The question addressed is at which biaxial strain in the (100) plane the density of TiVO4 (Pnc2) reaches 4.701 g/cm³, within 0.010 g/cm³. This is answered by PBEsol calculations in VASP. The choice of setting is confined to -3.6, -2.4, -1.2 and 0 %, as runs cannot be performed anywhere else.

A first run was made at 0 %, giving 4.572 g/cm³. The value obtained so far is too low. Since stretching a crystal usually lowers its density, the next run is made with −1.2 %, which gives 4.635 g/cm³. A linear estimate from the last two runs places the target near −2.5 %. The closest available setting is −2.4 %, where 4.700 g/cm³ was obtained. The value is accepted, since it falls within the tolerance of the target. The search ends after three runs.